Target: a Young's modulus of 98.59 GPa for In2AsP (Pmn2_1), within 2.00 GPa. Setting: share of In replaced by Al. Method: PET-OMat-S in UPET 0.3.1. Calculations are available only at 0, 25, 50, 75 and 100 %.

At 50 %, the result is 87.61 GPa. This is too low. One run does not show which way to go. A second run at 25 % gives 78.61 GPa.

A straight line through the last two runs reaches the target at about 81 %. The nearest available setting is 75 %. It gives 97.99 GPa. The result lies within the tolerance. The search ends after three runs.

Below, the runs appear in the order in which they were carried out.

```
share replaced (%)  Young's modulus (GPa)
50                                  87.61
25                                  78.61
75                                  97.99
```